### Screening of crystals that contain magnesium for a target band gap

For 14 crystals that contain magnesium, the band gap is computed one by one with PBE using GPAW, until a value of 2.089 eV within 0.100 eV is found. The crystal structures were relaxed beforehand with PBEsol. The candidates are listed below together with their known mean atomic mass.

| candidate | structure | mean atomic mass (u) |
|---|---|---|
| MgTiO3 | R32 | 24.0 |
| MgCdO2 | P4/mmm | 42.2 |
| MgHgSe2 | P3m1 | 95.7 |
| MgZn2O3 | P6_3mc | 33.8 |
| Mg3Zn2CdSe6 | P3m1 | 65.8 |
| MgPdTe4 | P2_1/c | 106.9 |
| MgZnCd2F8 | Immm | 38.9 |
| Mg2TeS | P-4m2 | 52.1 |
| MgCdS2 | Cm | 50.2 |
| MgHg2SeS2 | P3m1 | 94.8 |
| Mg3Cd4Te6Se | Cm | 97.7 |
| Mg2SnSe2O2 | Cm | 51.0 |
| Mg5HgTeSe4S | Cm | 66.5 |
| MgHfHg2Se4 | P-3m1 | 115.0 |

In earlier results for crystals that contain magnesium, the mean atomic mass and the band gap mostly change in opposite directions: a higher mean atomic mass is accompanied by a smaller band gap. The choice of candidates follows this trend.

Starting with MgHgSe2, the result is 0.307 eV. The value falls short of the target. Next, MgCdS2 is chosen for its lower mean atomic mass (50.2 u), and 2.135 eV is obtained. This is the crystal that was sought, and the search ends after two runs.